From a pool of 11 crystals of space group Pm, one candidate at a time is calculated with WC in GPAW 26.7.0, with the goal of finding a minimum direct gap of 1.332 eV to within 0.100 eV. All structures had been optimised with PBEsol before the present calculations.

The candidates and their known values of the mean atomic mass are given in the following table.

\begin{tabular}{lr}
\hline
candidate & mean atomic mass (u) \\
\hline
MgZnSn2O4 & 48.9 \\
Mg3CdHg4O8 & 69.7 \\
Al2GaInN4 & 36.8 \\
Al6AsP5 & 32.6 \\
Si3Ge3N8 & 29.6 \\
Al2B2PN3 & 18.6 \\
MgZn2CdO4 & 41.4 \\
ZrSi2SnO8 & 32.8 \\
ZrTiSi2O8 & 26.9 \\
MgZnCd2O4 & 47.3 \\
Al2Ga2PN3 & 33.3 \\
\hline
\end{tabular}

The choice of candidates is guided by the observation, from earlier results for crystals of space group Pm, that a higher mean atomic mass tends to coincide with a smaller minimum direct gap.

The search starts with MgZn2CdO4, yielding 0.754 eV.

The result is below the target, so Al2Ga2PN3, with a lower mean atomic mass of 33.3 u, is calculated next and gives 0.310 eV.

With Al2Ga2PN3, the result diverges from the target despite the rule of thumb, suggesting that factors other than the mean atomic mass also play a role. The search goes on. Since the result lies below the target, the next candidate should have a lower mean atomic mass. The choice is ZrTiSi2O8 (26.9 u), giving 4.279 eV.

Joining the two most recent results with a straight line indicates a mean atomic mass of roughly 31.7 u. Al6AsP5, at 32.6 u, is the closest remaining choice and returns 1.332 eV.

The result agrees with 1.332 eV within the tolerance, so this crystal is the one sought.